The aim is to locate the biaxial strain in the (0001) plane for which VAsCl (P3m1) has a mean nearest-neighbour distance of 2.4370 Å, accurate to 0.0010 Å, and VASP calculations at the PBE+D3(BJ) level serve this purpose. Only the settings 0, +1, +2 and +3 % are accessible to the calculations, which restricts the comparison to these points.

Starting at +1 %, one obtains 2.4259 Å. The result so far was too low, and since stretching a crystal usually moves its atoms apart, the next run used +3 %, which gave 2.4400 Å.

Since the results at +1 % and +3 % bracket the target, +2 %, lying between them, is tried next and yields 2.4329 Å. The search thus closed without success. Between the adjacent settings +2 % and +3 % the result passes through the target of 2.4370 Å, yet neither of them lies within the tolerance. The nearer is +3 %, which gives 2.4400 Å, and linear interpolation between the two results points to a setting of about +2.6 %.